The aim is to identify, among 11 crystals of space group P-6m2, a crystal whose mean nearest-neighbour distance is 2.11 Å to within 0.03 Å. Candidates are calculated one after another with PBEsol using GPAW 26.7.0. The candidates and their known mean atomic mass are as follows.

```
candidate   mean atomic mass (u)
VW4C5                         85
HfNbV2N4                      54
La2Se2S                       94
BaNa4CS                       39
Mg2AlGaAu4                   117
Mn3Fe3Si2                     49
MnAlIn2O6                     41
ZnIn2SnO6                     51
TiNbCN                        42
KCdCO3F                       33
CoNiPd2Ge2                    79
```

In earlier results for crystals of space group P-6m2, the mean nearest-neighbour distance was mostly larger when the mean atomic mass was higher. This tendency is used to select among the candidates.

1. TiNbCN is taken first. Its mean nearest-neighbour distance comes out as 2.07 Å.
2. Since the result is below target, ZnIn2SnO6 is chosen for its higher mean atomic mass of 51 u. It gives 2.04 Å.
3. Against the guiding tendency, the value for ZnIn2SnO6 is further from the target. The search continues, taking this into account, since the mean atomic mass is not decisive on its own. Since the result is below target, HfNbV2N4 is chosen for its higher mean atomic mass of 54 u. It gives 2.11 Å.

With this result the target of 2.11 Å is met within the tolerance, and this crystal is therefore the answer.